## Finding the biaxial strain in the (001) plane that gives SnO2 (rutile) a target minimum direct gap

At which biaxial strain in the (001) plane does the minimum direct gap of SnO2 (rutile) come to 1.602 eV, within 0.020 eV? We answer this with calculations using G0W0@PBE in ABINIT 10.8.3. The structures come from a prior relaxation with PBE. The setup permits runs at -1, 0, +1 and +2 %. No intermediate or further settings enter the calculation.

The first run, at 0 %, gives 1.806 eV.

This is too high, and one run does not show which way to go, so we make a second run at +2 %. It gives 1.609 eV.

The result meets the target of 1.602 eV within the tolerance, so the search stops here.